We look among 12 crystals that contain calcium for one with a minimum direct gap of 2.8 eV, to within 0.2 eV. Each candidate is calculated separately with GLLB-SC in GPAW. The structures used here were first relaxed with PBE. The tabulated values were then calculated on those fixed structures.

For each candidate the mean atomic mass is known in advance. The values are as follows.

| candidate | structure | mean atomic mass (u) |
|---|---|---|
| CaBi2O4 | R3m | 74.6 |
| CaTi2PbO6 | P4mm | 43.9 |
| Ca3CdF8 | Pm-3m | 32.1 |
| BaSrCaMgSi2O8 | P3m1 | 33.8 |
| CaZnCd2O4 | Pm | 49.3 |
| CaSeO3 | Pnma | 33.4 |
| CaCd2As2 | P-3m1 | 82.9 |
| Ca2Zn2SeS3 | P3m1 | 48.3 |
| SrCaTeS | R3m | 71.8 |
| Ca2SbPO6 | Fm-3m | 32.9 |
| Ba2CaHf3O9 | Amm2 | 66.3 |
| CaCu2O2 | I4_1/amd | 39.8 |

For crystals that contain calcium, previous results indicate that the minimum direct gap mostly falls as the mean atomic mass rises: a higher mean atomic mass tends to mean a smaller minimum direct gap. The choice of candidate follows this trend.

1. The first candidate is CaTi2PbO6, and its minimum direct gap comes out at 4.6 eV.
2. Too high. We move to a crystal with a higher mean atomic mass, namely CaZnCd2O4 (49.3 u), which gives 2.3 eV.
3. The last two results, joined by a straight line, indicate a mean atomic mass of about 48.1 u. The next candidate is therefore Ca2Zn2SeS3, whose mean atomic mass of 48.3 u is closest, and the calculation gives 2.8 eV.

This crystal meets the target of 2.8 eV within the tolerance, so it is the one we were looking for, found after three runs.